## Search of crystals of space group Pmmm for a wanted degree of spin polarisation near the Fermi level

It was to be found which of 10 crystals of space group Pmmm reaches a degree of spin polarisation near the Fermi level of 70 %, within 3 %. For this, the candidates were calculated one at a time with WC, using SIESTA. Before these calculations, the structures were relaxed with PBE.

Known values of the mean atomic mass for all candidates are listed below.

| candidate | mean atomic mass (u) |
|---|---|
| MnRu3 | 90 |
| FeNiPdPt | 104 |
| Co2PdPt | 105 |
| MnNi2Pt | 92 |
| FeCoNiRe | 90 |
| FeNi2Pt | 92 |
| MnNi3 | 58 |
| Fe2NiPt | 91 |
| FeCoNiPd | 70 |
| CoNi2Pt | 93 |

Among crystals of space group Pmmm, earlier results indicate that the degree of spin polarisation near the Fermi level is mostly higher where the mean atomic mass is higher. This served as a guide in the search.

The first calculation was done for FeCoNiRe and gave a degree of spin polarisation near the Fermi level of 7 %. To bring the result up, FeNiPdPt was taken next, as its mean atomic mass of 104 u is higher. It gave 56 %. Too low a result was obtained, and the next candidate, Co2PdPt, was picked for its higher mean atomic mass of 105 u. Its result is 72 %. This lies within the tolerance, and the search was stopped after three runs, with this crystal as the result.